The goal is a crystal with an elastic constant C13 of 21.10 GPa, within 2.00 GPa, from a pool of 15 crystals of space group R3m. Calculations with PET-OMat-S, run in UPET 0.3.1, check the candidates one by one. Each candidate's volume per atom has been calculated before. The values are as follows.

| candidate | volume per atom (Å³) |
|---|---|
| Ga4SbAs2P3 | 23.96 |
| Hg5Te2S3 | 30.87 |
| HfTi3C3N | 10.66 |
| TlGeI3 | 46.36 |
| InAg2BiSb2 | 27.53 |
| Al3Ga2AsP4 | 21.40 |
| Al6GaSb2As5 | 25.42 |
| In4BSb2P3 | 27.05 |
| Zn2AuIrGe2 | 18.50 |
| Al2Ga3As4P | 23.11 |
| Cd5Hg2S7 | 26.38 |
| ZnInAsTe | 29.69 |
| AlGa3InP5 | 21.93 |
| BeHgS2 | 20.06 |
| ScAlBi2 | 36.04 |

The search is guided by earlier results for crystals of space group R3m, in which a larger volume per atom usually came with a lower elastic constant C13.

Calculated first, Cd5Hg2S7 yields an elastic constant C13 of 34.89 GPa. That is too high, so the next candidate should have a larger volume per atom: ZnInAsTe, at 29.69 Å³. It gives 22.25 GPa. That is close enough to the target to end the search, after two runs, with this crystal.